Aim: find the strain along [001] under uniaxial stress at which HfC (rock salt) has a uniaxial stress of 4.8 GPa, within 1.0 GPa. Method: PBE, run in VASP 6.6.1. The available settings are -2, -1, +1 and +2 %, and no others.

At -1 %, the first calculation gives -5.0 GPa. So far the result is too low. It is known that more stretching needs more tensile stress. The search therefore moves to +2 %, which gives 8.6 GPa. On a linear estimate the target lies at about +1.2 %. The nearest setting that can be used is +1 %. It gives 4.5 GPa. That meets the target of 4.8 GPa within the tolerance, so no further runs are needed.